We calculate the band gap of ZrTiS4 (P-4m2) with r2SCAN in the unnamed plane-wave code at several values of the pressure until it equals 0.469 eV within 0.005 eV. The search is restricted to the settings 0, 4, 8, 12 and 16 GPa.

A first run at 0 GPa yields 0.480 eV. With the extreme setting the value is too high, which leaves settings on one side only. 8 GPa comes next and gives 0.425 eV. Bracketed by 0 GPa and 8 GPa, the target is sought at 4 GPa, which gives 0.467 eV. This lies within the tolerance. Done after three runs.